Objective: the pressure at which Ga4Sb3As (Cm) has a lattice parameter a of 13.9516 Å, to within 0.0070 Å. Method: PBEsol as implemented in GPAW 26.7.0. Calculations are available only at the following settings: 0, 0.5, 1, 1.5 and 2 GPa.

Starting at 1.5 GPa, the calculation returns 13.9657 Å.

The result so far is too high. Given that pressure usually shortens the lattice parameters, 2 GPa is chosen next and yields 13.9295 Å. The search ends without a match. Adjacent settings 1.5 GPa and 2 GPa bracket the target of 13.9516 Å, yet both results fall outside the tolerance. The nearest result is 13.9657 Å, from 1.5 GPa, and a straight line between the two reaches the target near 1.69 GPa.